We search 11 films that contain indium for a surface energy of 0.474 J/m², within 0.040 J/m². Candidates are calculated one by one with SevenNet-0 in SevenNet 0.13.0.

Earlier calculations give the mean nearest-neighbour distance of each candidate:

```
candidate         crystal structure    film  mean nearest-neighbour distance (Å)
KIn2AgSe2(11-20)              P-3m1   8.1 Å                               2.8223
In3SbAsP(11-20)                P3m1   8.7 Å                               2.6511
In4NiAg(100)                   I422  10.2 Å                               2.7038
AlIn2SbP2(100)                 I4mm   7.4 Å                               2.5212
GaInN2(10-10)                  R-3m   3.7 Å                               2.0245
GaIn2As2P(11-20)               P3m1   8.4 Å                               2.5082
In3Sb2As(11-20)                P3m1   9.0 Å                               2.7547
ScInO3(100)                    C2/m  11.6 Å                               2.0732
Al2GaInN4(010)                   Cm   4.8 Å                               1.8805
GaInCu2O4(11-20)              P-3m1   8.0 Å                               1.9006
In4CuAg(100)                   I422   6.8 Å                               2.7699
```

Earlier results for films that contain indium link the two properties: a larger mean nearest-neighbour distance usually means a lower surface energy. We use this to choose.

We start with In3SbAsP(11-20), which gives 0.353 J/m².

This lies below the target. We move to a smaller mean nearest-neighbour distance and pick AlIn2SbP2(100) (2.5212 Å). It gives 0.285 J/m².

The result for AlIn2SbP2(100) went the wrong way. The mean nearest-neighbour distance does not fully control the result. The search continues. Since the value is too low, the next candidate has a smaller mean nearest-neighbour distance. That is GaIn2As2P(11-20), with 2.5082 Å. Its result is 0.453 J/m².

That matches the target of 0.474 J/m². The search ends here.